We sought the pressure at which the lattice parameter c of ZrHf3N4 (Cmmm) reaches 3.201 Å, within 0.001 Å. The lattice parameter c was calculated with PET-MAD-S 1.6 in UPET. Only 0, 1.5, 3 and 6 GPa are available as settings for the runs.

At 0 GPa, the result is 3.214 Å. It is known that pressure usually shortens the lattice parameters. The result so far was too high, so the next setting was 1.5 GPa. This gave 3.207 Å. The linear estimate is 2.8 GPa. The nearest setting we can use is 3 GPa. It gives 3.200 Å. The search stops here, since the result matches 3.201 Å within the tolerance.